Density of SnSe (rock salt) as a function of strain along [001] under uniaxial stress

Search log for SnSe (rock salt): which strain along [001] under uniaxial stress gives a density of 5.929 g/cm³, with a tolerance of 0.008 g/cm³? Each point is a PET-OMat-S calculation in UPET. Of all possible settings, only -1.5, -0.75, 0, +0.75 and +1.5 % can be used in a run.

Starting point 0 % yields 5.911 g/cm³.

Because stretching a crystal usually lowers its density, a value that is too low means stepping toward −0.75 %. Result: 5.949 g/cm³. Between the neighbouring settings −0.75 % and 0 % the result passes 5.929 g/cm³, but neither run lands within tolerance. Best available is 0 % (5.911 g/cm³). Interpolating linearly gives about −0.36 %.